**Searching crystals of three elements for a wanted electronic permittivity**

Here we search among crystals. There are 11 crystals of three elements to choose from. We want an electronic permittivity of 2.41 (within 0.20). Each calculation uses VASP with PBEsol and covers one candidate.

Before we start, here is the minimum direct gap of each candidate, taken from earlier calculations.

| candidate | structure | minimum direct gap (eV) |
|---|---|---|
| NbAlO4 | P-4m2 | 2.23 |
| Ca2TeSe | R3m | 2.53 |
| Al4As3P | R3m | 2.00 |
| Mg5ZnO6 | Cmmm | 3.80 |
| LaCuO2 | P6_3/mmc | 2.43 |
| Ca2PCl | P3m1 | 2.03 |
| HfGeO3 | R3m | 3.58 |
| Cs2HgSe | Heusler | 1.87 |
| KLi2Sb | Heusler | 1.71 |
| LiIO4 | I4_1/a | 1.60 |
| RbAsF6 | R-3 | 5.21 |

Here a rule from crystals of three elements helps. As the minimum direct gap goes up, the electronic permittivity mostly goes down in these crystals. We choose accordingly.

Candidate one is Ca2PCl, with a result of 4.91. Above the target, so the next candidate should have a larger minimum direct gap. Mg5ZnO6, at 3.80 eV, gives 3.50. From a straight line through the last two results, we expect the target near a minimum direct gap of 5.17 eV. Among those left, RbAsF6 is nearest, with 5.21 eV. There we get 2.03. After three runs, the search stops here. The results so far and the search rule point to a minimum direct gap between 3.80 eV and 5.21 eV. None of the untried candidates has a value in that range. The closest result was that of RbAsF6, at 2.03.